This page tracks a search for the pressure that brings the mean nearest-neighbour distance of FeNi (P4/mmm) to 2.46 Å within 0.01 Å, with each run done in CP2K at the PBE level. Runs are only possible at the following settings: 0, 5, 10 and 15 GPa.

The first run, at 5 GPa, gives 2.50 Å. Our current value is too high. Physics points the way here: pressure usually brings the atoms closer together. Following that, we moved to 15 GPa and obtained 2.46 Å. That is close enough to the target of 2.46 Å, and no further runs are needed.